Using r2SCAN in VASP, we look for the biaxial strain in the (001) plane at which the strain normal to the plane of Ge2Se3S (C2) equals 1.258 % to within 0.200 %. For this question the available settings are -2.4, -1.2, +1.2 and +2.4 %. Intermediate values cannot be run.

We start at +2.4 % and obtain -2.288 %. The result so far is too low, and a crystal that is stretched in a plane usually gets thinner across it. On that basis the search continues with -1.2 %, which returns 1.227 %. With this result inside the tolerance, the search is complete. It took two runs in total.